Using G0W0@PBE in VASP 6.6.1, the band gap was calculated for one candidate at a time, to find which of 9 crystals of space group I-4m2 reaches 1.599 eV, within 0.100 eV. The geometries used here come from an earlier relaxation with PBEsol, not with the method that produced the tabulated values.

We already know the mean atomic mass for all candidates, as shown below.

| candidate | mean atomic mass (u) |
|---|---|
| TiSiSn2O8 | 37 |
| AlIn2AsP2 | 66 |
| Si4GeSn | 51 |
| SnBN2Cl | 39 |
| TiGeO4 | 31 |
| Si2PbC3 | 50 |
| Sc2AlN3 | 26 |
| MgScSe2I | 71 |
| ZrGeO4 | 38 |

Among crystals of space group I-4m2, a higher mean atomic mass has mostly gone with a smaller band gap in earlier results, and the search uses this.

1. Starting with ZrGeO4, the calculated band gap is 4.879 eV.
2. The result lies above the target. We therefore moved to a higher mean atomic mass and tried AlIn2AsP2 (66 u), which gives 1.580 eV.

That settles it. This crystal is the one looked for, after two runs in total.